Runs with HSE06@PBE in GPAW 26.7.0 are made on 11 crystals that contain sulfur, one candidate at a time, to find one with a band gap of 3.405 eV to within 0.100 eV. The geometries used here come from an earlier relaxation with r2SCAN.

Each candidate's mean atomic mass is already on hand and is given in the table below.

| candidate | structure | mean atomic mass (u) |
|---|---|---|
| Zn4Te3S | Cm | 84.55 |
| Na6B2Se5S | P1 | 41.89 |
| BaS | NiAs type | 84.70 |
| CdHgS2 | Pca2_1 | 94.28 |
| Cd4Te2SeS | P3m1 | 101.98 |
| ZnCd5SeS5 | P2 | 72.23 |
| MgS | zinc blende | 28.18 |
| SrC2S2N2 | C2/c | 29.11 |
| Ga2CdS4 | I-4 | 54.30 |
| KYS2 | R-3m | 48.03 |
| Mg3ZnBe2Cd2S8 | P2 | 39.85 |

The choice is steered by earlier results for crystals that contain sulfur, in which mean atomic mass and band gap mostly move in opposite directions, a higher mean atomic mass going with a smaller band gap.

The first candidate is Ga2CdS4, and its band gap comes out as 3.219 eV.

Below target, hence a candidate with a lower mean atomic mass: KYS2, with 48.03 u, giving 3.413 eV.

This is the crystal we were looking for, so the search stops here.